The search seeks, among 10 crystals with the rock-salt structure, one with a Young's modulus of 382.6 GPa to within 10.0 GPa, calculating each candidate in turn with rev-vdW-DF2 in CP2K 2026.2.

Earlier calculations give the following mean nearest-neighbour distances for the candidates.

\begin{tabular}{lr}
\hline
candidate & mean nearest-neighbour distance (Å) \\
\hline
KH & 2.81 \\
ZrN & 2.30 \\
YN & 2.45 \\
RbF & 2.83 \\
InSe & 2.96 \\
NaF & 2.32 \\
TaC & 2.22 \\
CdS & 2.75 \\
KF & 2.67 \\
CsF & 3.02 \\
\hline
\end{tabular}

For crystals with the rock-salt structure, earlier results indicate that the Young's modulus mostly falls as the mean nearest-neighbour distance rises: a larger mean nearest-neighbour distance usually means a lower Young's modulus. This informs the selection.

The first candidate, RbF, gives a Young's modulus of 38.4 GPa.

Too low, so the search turns to a smaller mean nearest-neighbour distance, choosing ZrN (2.30 Å), which gives 388.5 GPa.

It is thus the crystal sought, found after two runs.